At which pressure does the band gap of ScAlGa2N4 (P-42m) come to 3.967 eV, within 0.020 eV? G0W0@PBE calculations in VASP 6.6.1 were used to find out. Before these calculations, all structures were relaxed with PBEsol. No runs could be made outside the settings 0, 4, 8, 12 and 16 GPa.

The search started at 0 GPa, which gave 3.674 eV. The initial setting was at one end of the range, and the result was too low. All remaining candidates lay on one side of it. The next run used 4 GPa and gave 3.821 eV. A straight-line estimate through the last two results gave roughly 8.0 GPa. Rounded to the nearest available setting, 8 GPa, this yielded 3.955 eV. The result met the target of 3.967 eV within the tolerance, so no further runs were made.

A complete log of the runs, in order of execution, follows.

| pressure (GPa) | band gap (eV) |
|---|---|
| 0 | 3.674 |
| 4 | 3.821 |
| 8 | 3.955 |